Which biaxial strain in the (010) plane gives LaYSiGeO7 (P1) the wanted mean nearest-neighbour distance

At what biaxial strain in the (010) plane does the mean nearest-neighbour distance of LaYSiGeO7 (P1) reach 1.813 Å, within 0.001 Å? Calculations with MACE-MPA-0 in MACE answer this. No setting other than 0, +1.2, +2.4 and +3.6 % is open for a run.

Starting at +2.4 % gives a value of 1.817 Å.

So far the result is too high. Since stretching a crystal usually moves its atoms apart, the search moves to +1.2 %. The value there is 1.813 Å. This is within the tolerance of the target. The search ends.